This section shows how to search a set of 13 crystals of space group P3m1 for a density of 5.0 g/cm³, within 0.1 g/cm³. The density of each candidate is calculated in turn with rev-vdW-DF2 in VASP. For every candidate the mean atomic mass is already known, as listed in the following table.

```json
[
  {"candidate": "Zr2W2Te5Se3", "mean atomic mass (u)": 118.75},
  {"candidate": "PtMoSe4", "mean atomic mass (u)": 101.15},
  {"candidate": "GaIn3S4", "mean atomic mass (u)": 67.80},
  {"candidate": "Al3B3SbN5", "mean atomic mass (u)": 25.43},
  {"candidate": "NbWTe3S", "mean atomic mass (u)": 115.27},
  {"candidate": "Ge3TeSeS", "mean atomic mass (u)": 76.09},
  {"candidate": "Ge2Sn3Se5S5", "mean atomic mass (u)": 70.44},
  {"candidate": "AlSb2AsTe5", "mean atomic mass (u)": 109.27},
  {"candidate": "Pb3As4P2I4", "mean atomic mass (u)": 114.68},
  {"candidate": "ReSnTe2S2", "mean atomic mass (u)": 104.04},
  {"candidate": "HfPtS4", "mean atomic mass (u)": 83.64},
  {"candidate": "Sn5TeSe8S", "mean atomic mass (u)": 92.33},
  {"candidate": "Zr4Te6SeS", "mean atomic mass (u)": 103.46}
]
```

Within crystals of space group P3m1, earlier results show that the density is mostly higher when the mean atomic mass is higher. This observation guides the choice that follows. To begin with, we calculate PtMoSe4 and find a density of 7.8 g/cm³. The result lies above the target. We therefore turn to Ge2Sn3Se5S5, which has a lower mean atomic mass of 70.44 u, and obtain 5.0 g/cm³. Its value matches the target of 5.0 g/cm³ within the tolerance, so this crystal is the one we sought.